## A screen of crystals of two elements by density

The runs below search 15 crystals of two elements for one whose density is 14.42 g/cm³, allowing 0.50 g/cm³ either way. Each run covers one candidate and uses EAM in LAMMPS 22 Jul 2025. The search uses the mean atomic mass of each candidate, already known and given in this table.

| candidate | structure | mean atomic mass (u) |
|---|---|---|
| Ti2W5 | Fmmm | 144.99 |
| Au3Pt2 | R-3m | 196.21 |
| Ta2W | I4/mmm | 181.91 |
| AlAg5 | P2/m | 94.39 |
| FeCo | P2_1/m | 57.39 |
| Al5Ni | P4/mmm | 32.27 |
| MgZr | R-3m | 57.76 |
| AlW6 | Fmmm | 161.43 |
| NiCu2 | Cmcm | 61.93 |
| TaAg3 | Cu3Au type | 126.14 |
| CoW7 | C2/m | 168.23 |
| AgAu2 | Immm | 167.27 |
| TaNi3 | Fm-3m | 89.26 |
| FeNi3 | Pmmn | 57.98 |
| AlCu | CsCl type | 45.26 |

For crystals of two elements, the mean atomic mass and the density have mostly risen together in earlier results. Those with a higher mean atomic mass tend to have a higher density, and this guides the choice.

1. For the first candidate, Ta2W, the calculation gives 17.59 g/cm³.
2. The last result is too high, so a crystal with a lower mean atomic mass is next: Ti2W5, whose mean atomic mass is 144.99 u. It gives 14.73 g/cm³.

This crystal meets the target of 14.42 g/cm³, which ends the search.